**Solution sheet: strain along [0001] under uniaxial stress and the density of La2SeO2 (P-3m1)**

At which strain along [0001] under uniaxial stress does the density of La2SeO2 (P-3m1) reach 6.199 g/cm³, within 0.005 g/cm³? Calculations with PET-OMat-S in UPET 0.3.1 answer this. We can run the calculation at -2, -1, 0, +1 and +2 % only.

At +2 %, the first run gives 6.123 g/cm³.

The value so far is too low. We know that stretching a crystal usually lowers its density. So the next setting is +1 %. It gives 6.148 g/cm³.

From the last two runs, a straight line puts the target at about −1.0 %. The nearest setting is −1 %. There we get 6.199 g/cm³.

This is within the tolerance. The search ends.